The question was at which strain along [001] under uniaxial stress the minimum direct gap of ZrHfTi2O8 (C222) reached 2.148 eV, within 0.005 eV. We answered it with PBEsol calculations in Quantum ESPRESSO 7.5. The answer had to come from runs at 0, +1.2, +2.4 and +3.6 %. Those were the only settings allowed.

The first run was at 0 %. It gave 2.256 eV. The first run had used the setting at one end of the range. Its result was too high. Only settings on one side were left. The next was +1.2 %. It gave 2.224 eV. From the last two runs, a straight line gave about +4.1 %. We took +3.6 %, the closest available. It gave 2.150 eV. The run at +3.6 % gave 2.150 eV and met the target. We stopped after three runs.